# A target volume per atom among crystals of three elements

This search goes through 13 crystals of three elements one at a time, calculating the volume per atom with PBEsol in Quantum ESPRESSO, until one reaches 14.97 Å³ within 0.40 Å³.

Known values of the mean atomic mass for the candidates are as follows.

```json
[
  {"candidate": "Li6BiN", "structure": "P-6m2", "mean atomic mass (u)": 33},
  {"candidate": "Mn3InC", "structure": "Pm-3m", "mean atomic mass (u)": 58},
  {"candidate": "LiAl2Ir", "structure": "Heusler", "mean atomic mass (u)": 63},
  {"candidate": "NbW2Mo2", "structure": "Fmm2", "mean atomic mass (u)": 130},
  {"candidate": "In2Au3Sb", "structure": "C2/m", "mean atomic mass (u)": 157},
  {"candidate": "PbBrF", "structure": "P4/nmm", "mean atomic mass (u)": 102},
  {"candidate": "NbV2N3", "structure": "P-62m", "mean atomic mass (u)": 39},
  {"candidate": "CrAlFe2", "structure": "Heusler", "mean atomic mass (u)": 48},
  {"candidate": "Ba2PdF6", "structure": "I4/mmm", "mean atomic mass (u)": 55},
  {"candidate": "FeAgAs", "structure": "P4/nmm", "mean atomic mass (u)": 80},
  {"candidate": "Hf3NbN4", "structure": "Pm-3m", "mean atomic mass (u)": 86},
  {"candidate": "Ga2InN3", "structure": "P-3m1", "mean atomic mass (u)": 49},
  {"candidate": "CoCu2Ag2", "structure": "R3m", "mean atomic mass (u)": 80}
]
```

Among earlier results for crystals of three elements, those with a higher mean atomic mass mostly have a larger volume per atom, which guides the choice here.

The first candidate is NbW2Mo2, with a volume per atom of 15.82 Å³. Above the target, hence a lower mean atomic mass: PbBrF, with 102 u, gives 21.58 Å³. For PbBrF the value went the wrong way despite the rule of thumb, which shows that the mean atomic mass does not decide everything. We carried on. As the result is too high, the search moves to a lower mean atomic mass and takes NbV2N3 (39 u), which comes out at 9.87 Å³. A linear estimate from the last two points suggests a mean atomic mass near 66 u. The closest remaining candidate is LiAl2Ir, at 63 u, giving 13.43 Å³. The result is below the target, so we moved to FeAgAs, whose mean atomic mass is higher at 80 u. It gives 14.78 Å³. So this is the one, and the search is complete after five runs.